# In4SbP3 (P-43m): setting volume per atom by biaxial strain in the (001) plane

Search over biaxial strain in the (001) plane for In4SbP3 (P-43m). Target volume per atom: 27.07 Å³ ± 0.03 Å³. Method LDA, program VASP. Runs are possible only at 0, +0.8, +1.6 and +2.4 %.

First run at +1.6 % gives 27.24 Å³.
Current result: too high. Because stretching a crystal usually gives it more volume, +0.8 % is the setting to try next. The run gives 27.06 Å³.
This result is close enough to 27.07 Å³, and the search ends.